# Finding the biaxial strain in the (001) plane that gives Ba2HfTiO6 (Pmm2) a set volume per atom

At which biaxial strain in the (001) plane does the volume per atom of Ba2HfTiO6 (Pmm2) come to 13.79 Å³, within 0.02 Å³? We find out with PBEsol in VASP. We restrict the search to the settings we can compute, which are 0, +0.8, +1.6 and +2.4 %.

Run one uses 0 % and yields 13.64 Å³. Our current result is too low. Because stretching a crystal usually gives it more volume, we choose +0.8 % next. That run gives 13.78 Å³. That is close enough to 13.79 Å³, and we stop here after two runs.